This section reports on a search among 10 crystals of four elements for one with a band gap of 1.00 eV, with a tolerance of 0.08 eV. Each candidate is calculated in turn with PW91 in Quantum ESPRESSO 7.5. All calculations start from structures that had previously been relaxed with r2SCAN.

Each candidate's mean atomic mass, known beforehand, is given in the following table.

<table>
<tr><th>candidate</th><th>structure</th><th>mean atomic mass (u)</th></tr>
<tr><td>Ba2AuSbS4</td><td>Pmmm</td><td>90.2</td></tr>
<tr><td>AlInSn4N2</td><td>P-6m2</td><td>80.6</td></tr>
<tr><td>YScAlN3</td><td>Imm2</td><td>33.8</td></tr>
<tr><td>Tl3AsSeS2</td><td>Cm</td><td>118.7</td></tr>
<tr><td>AlBSbAs</td><td>R3m</td><td>58.6</td></tr>
<tr><td>ZrHfTi2N4</td><td>I-4m2</td><td>52.7</td></tr>
<tr><td>NaLaTi2O6</td><td>P4/mmm</td><td>35.4</td></tr>
<tr><td>RbKCa2F6</td><td>Fm-3m</td><td>31.9</td></tr>
<tr><td>YScGaN3</td><td>Imm2</td><td>40.9</td></tr>
<tr><td>YScInN3</td><td>Imm2</td><td>48.5</td></tr>
</table>

Within crystals of four elements, earlier results suggest that the band gap is mostly smaller where the mean atomic mass is higher. The candidates are chosen with this in mind.

The search started from Ba2AuSbS4, for which the calculated band gap is 0.00 eV.

The last result is too low, so a crystal with a lower mean atomic mass was taken next: AlInSn4N2, with a mean atomic mass of 80.6 u. It gave 0.00 eV.

As the value is too low, the search moved to a lower mean atomic mass, taking AlBSbAs (58.6 u). The outcome was 0.00 eV.

Because the result is too low, a candidate with a lower mean atomic mass followed, namely YScGaN3 with 40.9 u. The calculated value is 0.94 eV.

This crystal meets the requirement, and the search is accordingly closed.